For Ru (hcp), we search for the share of Ru replaced by Ir that gives a lattice parameter a of 2.731 Å, within 0.001 Å. Each run uses r2SCAN in the unnamed code. The workflow accepts only 0, 25, 50, 75 and 100 % as settings, so the answer has to come from this list.

We begin with 50 %, which gives 2.718 Å. Since the value is too low and one point gives no direction, we add a run at 75 %, which yields 2.726 Å.

A straight line through the last two runs reaches the target at about 91 %. The nearest available setting is 100 %, which gives 2.731 Å. This lies within the tolerance, so the search stops here after three runs.

The table below lists every run described above, in the order we made them.

| share replaced (%) | a (Å) |
|---|---|
| 50 | 2.718 |
| 75 | 2.726 |
| 100 | 2.731 |